Which of 13 crystals of space group C2/m that contain selenium has a mean nearest-neighbour distance of 2.6951 Å, within 0.0100 Å? We calculate the mean nearest-neighbour distance one candidate at a time with r2SCAN+D3(BJ) in VASP 6.6.1. The mean atomic mass is already known for every candidate and is listed in the table below.

| candidate | mean atomic mass (u) |
|---|---|
| AlSe | 53 |
| Sb4Te5Se | 120 |
| W2TeSe3 | 122 |
| TiPt3Se8 | 105 |
| TiSn2Se6 | 84 |
| InSbSe3 | 95 |
| Ga6Te7Se2 | 98 |
| InSe | 97 |
| ZrSnSe4 | 88 |
| Ga2In4Se9 | 87 |
| GaSe | 74 |
| MoSeS | 69 |
| ZnHgSe2 | 106 |

The choice of candidates was guided by earlier results for crystals of space group C2/m that contain selenium, in which a higher mean atomic mass mostly came with a larger mean nearest-neighbour distance.

We begin with TiSn2Se6, which gives 2.6346 Å.

This is too low, so a crystal with a higher mean atomic mass comes next: InSbSe3, whose mean atomic mass is 95 u. It gives 2.7522 Å.

A straight line through the last two results puts the target at a mean atomic mass of about 90 u. Of the remaining candidates, ZrSnSe4 comes closest (88 u), and it gives 2.6909 Å.

Its value matches the target of 2.6951 Å within the tolerance, so this crystal is the one the search was looking for.